**Adjusting biaxial strain in the (110) plane to set the in-plane stress of In2Ge2O7 (Fd-3m)**

The aim was an in-plane stress of 2.776 GPa for In2Ge2O7 (Fd-3m), with a tolerance of 0.300 GPa, reached by varying the biaxial strain in the (110) plane. All runs were done in MACE 0.3.16 at the MACE-MPA-0 level. Runs were available for -1, -0.5, +0.5 and +1 %, and only for these.

At +0.5 %, the starting point, the result was 1.429 GPa.

+1 % was run next and gave 2.798 GPa. It lay on the side indicated by physics, since more stretching needs more tensile stress and the value so far had been too low.

The search ended here, since the result was within the tolerance.

Exactly 2.776 GPa corresponded to about +0.992 %, by interpolation between the runs.